The task is to find the biaxial strain in the (0001) plane at which the mean nearest-neighbour distance of SiO2 (P6_222) reaches 1.6424 Å, to within 0.0007 Å. Calculations with Tersoff in LAMMPS are used to answer it. The settings that can be calculated are -1.2, 0, +1.2 and +2.4 %. Values in between cannot be run.

At 0 % the result is 1.6379 Å. With the current result too low, the search moves to +2.4 %, because stretching a crystal usually moves its atoms apart. The new value is 1.6443 Å.

A straight line through the last two runs suggests +1.7 %. The nearest setting that can be used is +1.2 %, giving 1.6410 Å. The target of 1.6424 Å falls between the results for the neighbouring settings +1.2 % and +2.4 %. Neither is within tolerance, so the search closes with no setting found. The best available is +1.2 % at 1.6410 Å, and a straight-line estimate puts the target near +1.7 %.